For MgS (rock salt), which share of S replaced by Se brings the lattice parameter a to 5.429 Å, within 0.010 Å? We calculate it with LDA, using SIESTA. The settings we can actually compute are 0, 62.5, 75 and 100 %, and no others.

The first calculation is at 75 %, and it gives 5.371 Å.

This is below the target, and one run is not enough to know which way to move. At 62.5 % the result is 5.335 Å.

The linear estimate from the last two runs is about 95 %. The nearest setting we can use is 100 %: 5.434 Å.

This is close enough to 5.429 Å, within the tolerance. The search ends after three runs.

The table below lists every run described above, in the order they were made.

| share replaced (%) | a (Å) |
|---|---|
| 75 | 5.371 |
| 62.5 | 5.335 |
| 100 | 5.434 |